The task is to find, among 10 crystals that contain cadmium, a crystal with a minimum direct gap of 0.956 eV, to within 0.100 eV, calculating one candidate at a time with HSE06@PBE in GPAW. All crystal structures had been relaxed with PBE before these calculations were run. To guide the choice, this is the mean atomic mass of every candidate, already known:

| candidate | mean atomic mass (u) |
|---|---|
| Zn2Cd3HgTe6 (P3m1) | 119.51 |
| Zn2CdS3 (Imm2) | 56.56 |
| CaCdI2F2 (R-3m) | 74.05 |
| CaZn6CdS8 (P-42m) | 50.08 |
| CdSiO3 (C2/m) | 37.70 |
| Zn2CdSeS2 (Imm2) | 64.38 |
| Cd2TeS (Cm) | 96.12 |
| Mg2ZnCdO4 (Amm2) | 36.30 |
| Zn2Cd3HgSe6 (P3m1) | 95.20 |
| Mg3Zn2CdTe6 (Pm) | 90.14 |

Earlier results for crystals that contain cadmium show that a higher mean atomic mass mostly goes with a smaller minimum direct gap, and we use that to pick the next candidate.

We start with Mg3Zn2CdTe6, and its minimum direct gap comes out as 1.918 eV.

The value lies above the target. A crystal with a higher mean atomic mass should help, so Zn2Cd3HgTe6 (119.51 u) is next, giving 0.955 eV.

So the search stops here, since this crystal is the one we were after, found after two runs.